## Finding the pressure that gives LiCu2Si (Heusler) a target Poisson's ratio

At what pressure does LiCu2Si (Heusler) reach a Poisson's ratio of 0.289, to within 0.002? Calculations with PBEsol in Quantum ESPRESSO 7.5 can settle this. For this one, runs can be done at 0, 5, 10, 15 and 20 GPa and nowhere in between.

At 0 GPa the result is 0.280. Too low on the first try, and that try was already at one end of the range. So the remaining candidates all lie on one side, and the next run uses 5 GPa, giving 0.290. That is within the tolerance, so the search stops here. An interpolation between the runs puts exactly 0.289 near 4.50 GPa.